The question addressed here is the share of S replaced by Se needed for the Debye temperature of Li2MgSnS4 (Pc) to reach 210.38 K within 4.00 K. It is answered by SevenNet-0 calculations run in SevenNet. Calculations are available only at 12.5, 50, 75 and 100 %.

Beginning at 100 %, the calculation returns 187.24 K. A value that is too low at the extreme setting of the range leaves only one direction open. The search continued with 75 % and obtained 209.96 K. The result is close enough to 210.38 K to lie within the tolerance, so the search stops here.